At which pressure does the density of Al3InAs2P2 (R3m) come to 3.742 g/cm³, within 0.009 g/cm³? I settle this with PBEsol calculations in VASP 6.6.1. The set of settings I can compute is fixed to 0, 1, 2 and 4 GPa, and no other setting can be checked.

I start at 0 GPa. The result is 3.699 g/cm³. The result so far is too low. Since pressure raises the density, I move to 2 GPa, which gives 3.795 g/cm³. The linear estimate from the last two runs is about 0.9 GPa. The closest setting is 1 GPa. It gives 3.748 g/cm³. This is close enough to 3.742 g/cm³, so no further run is needed.